Finding the strain along [010] under uniaxial stress that gives CdP2 (Pna2_1) the wanted volume per atom

Here the target is a volume per atom of 22.089 Å³ for CdP2 (Pna2_1), within 0.005 Å³, and the quantity we vary is the strain along [010] under uniaxial stress. Calculations are done with PBEsol+D3 in SIESTA. Keep in mind that calculations are available only at -1.5, -1, -0.5 and 0 %, so the answer has to be one of these settings.

Starting at 0 %, we find 22.156 Å³. So far the result is too high. Recall that stretching a crystal usually gives it more volume. Following that, we try -1 % next and obtain 22.089 Å³. That is within the tolerance, which ends the search after two runs.